The goal is to find, among 10 crystals that contain mercury, a crystal with a minimum direct gap of 1.970 eV. A deviation of 0.100 eV is accepted. The minimum direct gap of each candidate is computed separately with HSE06@PBE in GPAW. The atomic positions and cell shapes were taken from a prior PBE+D3(BJ) relaxation.

The known mean atomic mass of each candidate is given in the following table.

```
candidate,structure,mean atomic mass (u)
Hg3SeS2,C2,124.1
ZnHgCl4,P-4m2,68.0
HgPb2I6,P3m1,152.9
CdHg3Cl8,P-42m,83.1
HgPbTeSe,R3m,153.6
Cd2HgCl6,C2/m,70.9
HgS,P3_221,116.3
Cd3HgBr3Cl5,Cm,79.6
Hg3Bi2S2Cl8,C2/m,91.2
CdHgBr4,C2/m,105.4
```

Among crystals that contain mercury, a higher mean atomic mass mostly goes with a smaller minimum direct gap. The search uses this rule to choose the next candidate.

The calculation for HgPbTeSe comes first. It yields 1.213 eV.

The value is below the target. The next candidate needs a lower mean atomic mass. Hg3SeS2 has 124.1 u and gives 1.580 eV.

The target is estimated at a mean atomic mass of about 92.8 u by a straight line through the last two points, and Hg3Bi2S2Cl8, with 91.2 u, is the closest remaining choice. It gives 4.086 eV.

From a linear estimate through the last two points, the target lies at a mean atomic mass of about 119.0 u. HgS, at 116.3 u, comes closest and returns 1.982 eV.

This crystal meets the requirement. The search ends after four runs.